Calculations with PBE+D3(BJ) in the unnamed plane-wave code are used to find the pressure at which the band gap of CaMg2HgO4 (R3m) comes to 1.48 eV, allowing a deviation of 0.02 eV. Only the settings 0, 5, 10, 15 and 20 GPa are accessible to calculation.

The initial run is made at 0 GPa. It gives 1.31 eV. The first run used a setting at one end of the available range, and its result was too low. Only settings on one side therefore remain, and the next run uses 10 GPa, which gives 1.52 eV.

The target lies between the results at 0 GPa and 10 GPa, so the next run is at 5 GPa, between the two. It gives 1.43 eV. Between the adjacent settings 5 GPa and 10 GPa the result passes the target of 1.48 eV, yet neither falls within the tolerance. Interpolating linearly gives about 7.8 GPa as the point where the target would be reached. Of the two, 10 GPa comes closest, at 1.52 eV.